Target: a band gap of 2.443 eV (tolerance 0.010 eV) for AlGa2InO6 (R3), adjusted through the biaxial strain in the (0001) plane. Method: PBE, Quantum ESPRESSO 7.5. Calculations are available only at -0.5, 0, +0.5 and +1 %.

At 0 %, the first calculation yields 2.386 eV. This is below the target. A single run does not show which direction to take, so a second run was made at +1 %, giving 2.242 eV. A linear estimate based on the last two runs gives about −0.40 %. Of the available settings, −0.5 % is closest. It yields 2.449 eV. This meets the target within the tolerance, so the search terminates.